A search over biaxial strain in the (0001) plane for a target in-plane stress in GaSe (R3m)

At which biaxial strain in the (0001) plane does GaSe (R3m) reach an in-plane stress of -1.753 GPa, within 0.400 GPa? We determine this by LDA calculations with CP2K 2026.2. Keep in mind that calculations are possible at -3, -1.5, +1.5 and +3 % and at no other settings.

Run 1 is made at -3 %. Result: -4.150 GPa.
Known from physics: more stretching needs more tensile stress. With the current value too low, the search moves to -1.5 % and obtains -1.949 GPa.
That meets the target of -1.753 GPa: at -1.5 % the result is -1.949 GPa. The search took two runs.